Finding the pressure that gives WMoO6 (P4/nmm) a target volume per atom

The question addressed here is what pressure gives WMoO6 (P4/nmm) a volume per atom of 13.65 Å³, to within 0.05 Å³. Each step is a calculation with PET-MAD-S 1.6, carried out in UPET. The available settings are limited to 0, 2.5, 5 and 10 GPa.

The first run, at 0 GPa, gives 14.09 Å³. The current value is too high, and pressure lowers the volume per atom. The search therefore continued with 5 GPa, which produced 13.52 Å³.

As the target is bracketed by 0 GPa and 5 GPa, a calculation at the intermediate setting 2.5 GPa follows, giving 13.77 Å³. The settings 2.5 GPa and 5 GPa are adjacent, and their results bracket 13.65 Å³. Neither is close enough, so no setting is accepted. The nearest result is 13.77 Å³, from 2.5 GPa, and a straight line between the two points crosses the target at about 3.7 GPa.